**Finding the biaxial strain in the (001) plane for a set density in Sr2ZrVO6 (P4/mmm)**

The search varies the biaxial strain in the (001) plane until the density of Sr2ZrVO6 (P4/mmm) matches 5.085 g/cm³ within 0.010 g/cm³, using PET-OMat-S in UPET. Runs are possible at 0, +1.5, +3 and +4.5 % only.

At 0 %, the first calculation gives 5.186 g/cm³. So far the result is too high, and stretching a crystal usually lowers its density. The next run therefore uses +3 % and yields 4.988 g/cm³.

By a linear estimate from the last two runs, the target lies at about +1.5 %. At the nearest setting, +1.5 %, the result is 5.084 g/cm³. This meets the target of 5.085 g/cm³ within the tolerance, so no further run follows.